Finding the biaxial strain in the (001) plane that gives Mg2ZnO3 (I4/mmm) a chosen elastic constant C12

Using PBEsol in Quantum ESPRESSO, we look for the biaxial strain in the (001) plane that brings the elastic constant C12 of Mg2ZnO3 (I4/mmm) to 40 GPa, within 2 GPa. You may choose only among 0, +0.75, +1.5 and +2.25 %, since no other settings can be run.

A first calculation at 0 % yields 71 GPa. The first run was made at an extreme setting, and the result was above the target. This leaves settings on one side only. We therefore try +0.75 % next and obtain 60 GPa.

A linear estimate from the last two runs puts the target near +2.11 %. The nearest setting we can use is +2.25 %. It gives 39 GPa. Since this is close enough to 40 GPa, the search is complete.